The question was at which pressure Al3Cu4Ru3 (Pm) would have a mean nearest-neighbour distance of 2.4512 Å, to within 0.0020 Å. Calculations with LDA in SIESTA were used to answer it. The only settings at which runs could be carried out were 0, 2.5, 5 and 10 GPa.

At 0 GPa, the first calculation gave 2.4699 Å. At this point the value was too high. From physics, pressure usually brings the atoms closer together. Following this, 5 GPa was run next and gave 2.4443 Å. A linear estimate based on the last two runs gave about 3.7 GPa. The run at the nearest available setting, 2.5 GPa, gave 2.4567 Å. The search stopped with no setting inside the tolerance. Between the neighbouring settings 2.5 GPa and 5 GPa the result passed 2.4512 Å, but neither point was near enough. The closest was 2.5 GPa, which gave 2.4567 Å. Drawing a straight line between the two results gave roughly 3.6 GPa for the target.

For reference, the runs from this section were collected in the following table in the order they were made.

| pressure (GPa) | mean nearest-neighbour distance (Å) |
|---|---|
| 0 | 2.4699 |
| 5 | 2.4443 |
| 2.5 | 2.4567 |